Here the strain along [111] under uniaxial stress is varied until the transverse strain of GaP (zinc blende) lies within 0.030 % of -0.323 %. Every run uses PBE and the program VASP 6.6.1. Runs are available at -2, -1, +1 and +2 % only, so the answer must be sought among these settings.

At -2 % the calculation gives 0.361 %. It is known that a crystal that is stretched in one direction usually shrinks across it. With the present result too high, that points us towards +1 %, and the calculation there gives -0.168 %. Drawing a straight line through the two most recent results, we expect the target near +1.9 %. We therefore run at +2 %, the closest setting to hand, and obtain -0.326 %. This is within the tolerance, so the search stops here.